Using HSE06@PBE in GPAW 26.7.0, we search for the biaxial strain in the (0001) plane at which the minimum direct gap of Zn2AsI (R3m) equals 1.18 eV within 0.01 eV. Structures come from an earlier relaxation with PBEsol. Calculations can be run at -1, 0, +1 and +2 % and at no other settings.

Run 1 at +2 % gives 1.13 eV. Result of the first run: too low, at the end of the range of settings. The search therefore continues on the one remaining side, with 0 %, which gives 1.22 eV. By a straight line through the last two points, the target lies near +0.9 %. At +1 %, the closest available, the result is 1.18 eV. The result meets the target of 1.18 eV within tolerance, and the search is complete.